Setting the pressure to reach a target bulk modulus in LiBr (rock salt)

The aim was a bulk modulus of 67.20 GPa for LiBr (rock salt), within 3.00 GPa, by varying the pressure. Calculations used PBEsol in VASP. Only 0, 5, 10 and 15 GPa are available as settings for the runs.

We started at 0 GPa. This gives 29.00 GPa. An extreme setting was tried first. It gave a value that was too low, which left settings on one side only. The second run, with 10 GPa, gave 68.63 GPa. The result is close enough to 67.20 GPa, so no further runs were needed. By interpolation, the value would be exactly 67.20 GPa at about 9.64 GPa.